We seek the pressure at which Zn4SiGeSn2O12 (R3) has a lattice parameter a of 5.010 Å, to within 0.003 Å, and we use rigid-ion Morse in LAMMPS 22 Jul 2025 to find it. We can run the calculation only at 0, 2.5, 5 and 10 GPa.

The search opens with a run at 0 GPa. It yields 5.048 Å. So far the value is too high. Given that pressure usually shortens the lattice parameters, the search turns to 2.5 GPa, where the calculation yields 5.029 Å.

A linear estimate from the last two runs places the target near 5.0 GPa. We run at 5 GPa, the closest available setting, and obtain 5.011 Å. This meets the target 5.010 Å within the tolerance and ends the search after three runs.